Target: a density of states near the Fermi level of 0.97 states/eV per atom for Ta2NbN3 (Amm2), give or take 0.02 states/eV per atom. The setting to find is the thickness of a film with (010) faces. Calculations are done with PBEsol in Quantum ESPRESSO. The available settings are 4.4, 5.9, 7.3 and 8.8 Å. There are no runs at any other setting.

The first calculation, at 8.8 Å, yields 0.51 states/eV per atom. Too low at an extreme setting means the search can only move one way. The next run uses 7.3 Å and returns 0.54 states/eV per atom. Same direction, one step further: 5.9 Å, with 0.57 states/eV per atom. Closer, but not there yet. Further in the same direction, at 4.4 Å, we get 0.97 states/eV per atom. That is close enough to 0.97 states/eV per atom, within the tolerance, so the search ends after four runs.